**Finding the biaxial strain in its plane that gives SnSe2 (single layer) the wanted mean nearest-neighbour distance**

For SnSe2 (single layer), I'm looking for the biaxial strain in its plane that gives a mean nearest-neighbour distance of 2.7746 Å ± 0.0020 Å, using PBE in VASP. The runs are limited to the following settings: -1.5, 0, +1.5 and +3 %.

Run 1 at -1.5 % comes out at 2.7266 Å.

Stretching a crystal usually moves its atoms apart. Given that the value is too low, 0 % is the sensible next setting, and it gives 2.7427 Å.

The last two runs, joined by a straight line, hit the target at roughly +3.0 %. +3 % is the nearest setting I can use, and it gives 2.7757 Å.

Close enough to the target of 2.7746 Å. Done after three runs.

All runs described above are collected in the table below, in run order.

| strain (%) | mean nearest-neighbour distance (Å) |
|---|---|
| -1.5 | 2.7266 |
| 0 | 2.7427 |
| 3 | 2.7757 |